### Screening of crystals that contain cadmium for a target density

Among 10 crystals that contain cadmium, a crystal with a density of 4.516 g/cm³ within 0.070 g/cm³ is sought. The density is calculated for one candidate at a time, with PET-OMat-S+D3(BJ) in UPET.

Each candidate is listed below with its known mean atomic mass.

<table>
<tr><th>candidate</th><th>structure</th><th>mean atomic mass (u)</th></tr>
<tr><td>MgCd5SeS5</td><td>Cm</td><td>68.80</td></tr>
<tr><td>CdSe</td><td>wurtzite</td><td>95.69</td></tr>
<tr><td>Cd8TeSe6S</td><td>F-43m</td><td>95.80</td></tr>
<tr><td>Cd2HgS3</td><td>P3m1</td><td>86.93</td></tr>
<tr><td>HgCdTe2</td><td>Pmn2_1</td><td>142.05</td></tr>
<tr><td>Cd2AsI</td><td>P3m1</td><td>106.66</td></tr>
<tr><td>Cd4Te2SeS</td><td>R3m</td><td>101.98</td></tr>
<tr><td>Zn3CdTe4</td><td>P-43m</td><td>102.37</td></tr>
<tr><td>CdZnS2</td><td>P-4m2</td><td>60.48</td></tr>
<tr><td>BaCdSbF</td><td>P4/nmm</td><td>97.62</td></tr>
</table>

A trend is known from earlier results for crystals that contain cadmium: a higher mean atomic mass mostly goes with a higher density. It is applied here to guide the choice.

The search starts with Zn3CdTe4, which gives 5.716 g/cm³. With the result too high, CdZnS2 is calculated next, as its mean atomic mass of 60.48 u is lower. The value obtained is 4.531 g/cm³. This is the crystal that was looked for. The search is concluded after two runs.